The task is to find the biaxial strain in its plane at which Sn4SeS3 (single layer) has a minimum direct gap of 1.42 eV, within 0.01 eV, using HSE06@PBE in GPAW 26.7.0. The crystal structures come from an earlier relaxation with PBEsol. Calculations are available only at 0, +0.75, +1.5 and +2.25 %.

The first run, at 0 %, gives 1.39 eV. Too low at the end of the range: the first run leaves only one side to search. Running +0.75 % next gives 1.42 eV. That lies close enough to the target of 1.42 eV, and the search stops here.